**Adjusting the minimum direct gap of Sn3Se2S4 (Cm) by biaxial strain in the (001) plane**

The question for Sn3Se2S4 (Cm) is at which biaxial strain in the (001) plane its minimum direct gap reaches 0.89 eV, within 0.01 eV. We answer it with LDA calculations in GPAW 26.7.0. These calculations start from structures relaxed with PBE+D3(BJ), not with the method used for the properties themselves. We cannot choose the setting freely, because runs are possible only at -2.25, -1.5, -0.75 and 0 %.

The first run, at -1.5 %, gives 0.85 eV. This value lies below the target. One run alone does not tell us in which direction to go, so we try 0 % next and obtain 0.94 eV. A linear estimate based on the last two runs places the target at roughly -0.83 %. At -0.75 %, the closest setting we can use, the result is 0.89 eV. With 0.89 eV at -0.75 %, the target of 0.89 eV is met, and the search ends after three runs.